At which thickness of a film with (0001) faces does AlGaO3 (R-3) attain a band gap of 4.58 eV, within 0.05 eV? HSE06@PBE calculations in GPAW 26.7.0 address this. Before the present calculations, each structure was relaxed with PBEsol. The accessible settings are limited to 4.4, 8.8, 13.3 and 17.7 Å.

A first calculation at 13.3 Å returns 5.57 eV.

Above target after one run, the search continues at 4.4 Å, with a result of 4.56 eV. This value is within the tolerance, and the search stops here after two runs.